Which of 11 crystals of space group P-3m1 that contain platinum has a density of 10.8 g/cm³, within 0.2 g/cm³? We calculate the density for one candidate at a time, with PET-OMAD-S in UPET 0.3.1. The mean atomic mass is already known for every candidate. The table lists it.

```json
[
  {"candidate": "Al2CuPt", "mean atomic mass (u)": 78.1},
  {"candidate": "Pt3Si2", "mean atomic mass (u)": 128.3},
  {"candidate": "Ga3Pt2", "mean atomic mass (u)": 119.9},
  {"candidate": "PtTeSe", "mean atomic mass (u)": 133.9},
  {"candidate": "Al2InPt", "mean atomic mass (u)": 91.0},
  {"candidate": "Sc3Au2Pt", "mean atomic mass (u)": 120.6},
  {"candidate": "PdPtTe2", "mean atomic mass (u)": 139.2},
  {"candidate": "Al3Pt2", "mean atomic mass (u)": 94.2},
  {"candidate": "In3Pt2", "mean atomic mass (u)": 146.9},
  {"candidate": "AgPtBi2", "mean atomic mass (u)": 180.2},
  {"candidate": "Rb2PtC2", "mean atomic mass (u)": 78.0}
]
```

Among crystals of space group P-3m1 that contain platinum, a higher mean atomic mass mostly goes with a higher density. Earlier results show this. It guides our choice.

We begin with Rb2PtC2 and obtain 5.1 g/cm³. The value is below the target. Next comes In3Pt2, whose mean atomic mass is higher at 146.9 u. The result is 12.3 g/cm³. The straight line through the last two results reaches the target at a mean atomic mass of about 132.5 u, and PtTeSe (133.9 u) is closest among those left. It gives 10.1 g/cm³. Linear estimate puts the mean atomic mass at about 138.0 u, so PdPtTe2 (139.2 u) is next. It gives 10.8 g/cm³. So this is the crystal we were looking for.